On the choice of strain along [010] under uniaxial stress for a specified maximum zone-centre phonon frequency without LO shift in ZnBe3O4 (Amm2)

This section determines, by calculation with MACE-MPA-0 in MACE, the strain along [010] under uniaxial stress that gives ZnBe3O4 (Amm2) a maximum zone-centre phonon frequency without LO shift of 866.34 cm⁻¹ to within 0.60 cm⁻¹. At settings other than 0, +0.75, +1.5 and +2.25 %, no runs could be done.

At +1.5 %, the first calculation yields 870.53 cm⁻¹. The value lies above the target. To establish the direction of change, a further run is made at +2.25 %, which yields 866.41 cm⁻¹. The result therefore agrees with the target of 866.34 cm⁻¹ within the tolerance, and no further run is needed.